This search looks for a crystal with a formation energy of -0.90 eV/atom, within 0.03 eV/atom, among 10 crystals of four elements. Each candidate in turn gets an LDA calculation in SIESTA 5.4.2. Earlier calculations provide the following values of the mean nearest-neighbour distance for the candidates.

| candidate | structure | mean nearest-neighbour distance (Å) |
|---|---|---|
| ZrHfTi2O8 | I-4 | 1.8861 |
| GaInSbP | Pmc2_1 | 2.4689 |
| MgZnSbI | P3m1 | 2.6396 |
| PbBiSbSe4 | R3m | 2.8716 |
| Zn3Hg3Te5Se | P3m1 | 2.6652 |
| ReW2MoS8 | Pm | 2.3900 |
| SnBi2P2I2 | R3m | 2.9253 |
| CdHgSeS | I-4m2 | 2.5507 |
| InAg5SnSb | Pmm2 | 2.8845 |
| SrZrC2I2 | Cm | 2.2624 |

Earlier results for crystals of four elements show that those with a larger mean nearest-neighbour distance mostly have a higher formation energy. This guides the choice of the next candidate. For the first candidate, ZrHfTi2O8, the calculation yields a formation energy of -3.74 eV/atom. This is too low, so the next candidate has a larger mean nearest-neighbour distance: Zn3Hg3Te5Se, at 2.6652 Å. It gives -0.15 eV/atom. A linear estimate from the last two results points to a mean nearest-neighbour distance near 2.5024 Å. The closest remaining candidate is GaInSbP, at 2.4689 Å, and it yields -0.17 eV/atom. This is too high, so the next candidate has a smaller mean nearest-neighbour distance: SrZrC2I2, at 2.2624 Å. It gives -0.89 eV/atom. This crystal matches the target of -0.90 eV/atom, so no further candidate is needed.